# The shear modulus across crystals that contain germanium: a search for one value

Using MACE-MPA-0 in MACE, we calculate the shear modulus of 11 crystals that contain germanium one at a time until one reaches 42.5 GPa, within 2.0 GPa.

From earlier calculations, each candidate has the following volume per atom:

| candidate | structure | volume per atom (Å³) |
|---|---|---|
| Mg2NbGeO6 | R3 | 10.83 |
| HfSiGeSnO8 | I-4m2 | 11.42 |
| GeSn6C | Pm | 28.79 |
| CoPd5Si2Ge | Pm | 14.19 |
| Ti2GeSnO6 | P4/mmm | 12.02 |
| Mg2ZnGeO4 | P2/m | 10.87 |
| Mg2GeSnO6 | Cm | 12.20 |
| Ge3SeS2 | P-3m1 | 21.07 |
| SiGe3Sn4N8 | P1 | 16.52 |
| MgGeAsN | P3m1 | 18.21 |
| NiPdGe | Amm2 | 13.94 |

Among crystals that contain germanium, a larger volume per atom mostly goes with a lower shear modulus, according to earlier results. This guides our next pick.

The first candidate is Ti2GeSnO6. It gives 69.3 GPa. The value is too high. Next comes MgGeAsN, whose volume per atom of 18.21 Å³ is larger, and it gives 36.5 GPa. A linear estimate from the last two results points to a volume per atom of about 17.08 Å³. We take SiGe3Sn4N8, at 16.52 Å³ the closest remaining candidate, and obtain 20.9 GPa. SiGe3Sn4N8 goes the wrong way. The rule of thumb fails here, and other factors besides the volume per atom matter. We need a higher value, so we choose Mg2GeSnO6, with a smaller volume per atom of 12.20 Å³. Its result is 50.7 GPa. The last two results, on a straight line, place the target at a volume per atom near 13.39 Å³. NiPdGe lies closest with 13.94 Å³ and gives 42.4 GPa. This crystal meets the requirement, and we end the search.